Which of these 11 crystals that contain oxygen has a shear modulus of 83 GPa, within 5 GPa? The shear modulus is calculated with PBE in the unnamed plane-wave code, one candidate at a time.

Here is the formation energy for each candidate, taken from earlier calculations.

<table>
<tr><th>candidate</th><th>structure</th><th>formation energy (eV/atom)</th></tr>
<tr><td>HfCd2O4</td><td>Pbam</td><td>-2.02</td></tr>
<tr><td>MgZr4ZnO10</td><td>Amm2</td><td>-3.04</td></tr>
<tr><td>In2Ag3BiO6</td><td>C2/m</td><td>-0.94</td></tr>
<tr><td>NbAlPb2O6</td><td>Amm2</td><td>-2.10</td></tr>
<tr><td>GaPO4</td><td>I-4</td><td>-2.11</td></tr>
<tr><td>SiGeO4</td><td>Cmmm</td><td>-2.06</td></tr>
<tr><td>SiO2</td><td>rutile</td><td>-2.59</td></tr>
<tr><td>V2Mn2O7</td><td>C2/m</td><td>-2.09</td></tr>
<tr><td>Ba2NaCu2AgO4</td><td>P-1</td><td>-1.42</td></tr>
<tr><td>ScAlGaBiO6</td><td>R3</td><td>-2.29</td></tr>
<tr><td>Ca4BiAsO</td><td>I4mm</td><td>-1.61</td></tr>
</table>

Since earlier results for crystals that contain oxygen show a higher formation energy mostly going with a lower shear modulus, the search follows that pattern when choosing candidates.

1. A first calculation for Ba2NaCu2AgO4 gives a shear modulus of 15 GPa.
2. That is too low, so next comes a crystal with a lower formation energy: GaPO4, at -2.11 eV/atom. It gives 20 GPa.
3. Too low. We move to a lower formation energy and try SiO2 (-2.59 eV/atom), which gives 199 GPa.
4. The last two results, joined by a straight line, point to a formation energy near -2.28 eV/atom. Of the remaining crystals, ScAlGaBiO6 fits best (-2.29 eV/atom). Its result is 71 GPa.

We stopped here without finding a suitable crystal. Judging by the data collected and the rule that guided the choices, a formation energy from -2.59 eV/atom to -2.29 eV/atom is what's needed. None of the candidates not yet computed sits in that window. The best we got was 71 GPa, for ScAlGaBiO6.